# SiGe (wurtzite) and strain along [0001] under uniaxial stress: a step-by-step search for a wanted mean nearest-neighbour distance

This search asks which strain along [0001] under uniaxial stress gives SiGe (wurtzite) a mean nearest-neighbour distance of 2.384 Å, with a tolerance of 0.002 Å. The answer comes from a series of calculations with PBE in the unnamed plane-wave code. Only -3.6, -2.4, -1.2 and 0 % are available as settings for the runs, and any answer must be chosen from among them.

The first run is made at 0 % and gives a value of 2.419 Å. With a value that is too high, we can use what physics tells us to pick the next setting. In this case stretching a crystal usually moves its atoms apart, which points toward -1.2 %, and that setting gives 2.416 Å. Since the direction was right but the distance too small, the next run is at -3.6 %, which yields 2.384 Å. This is close enough to 2.384 Å to count as a match, so no further runs are needed. In total we made three runs.

Before moving on, let us collect the runs we have just described in one table, keeping the order in which they were done.

```
strain (%)  mean nearest-neighbour distance (Å)
0                                         2.419
-1.2                                      2.416
-3.6                                      2.384
```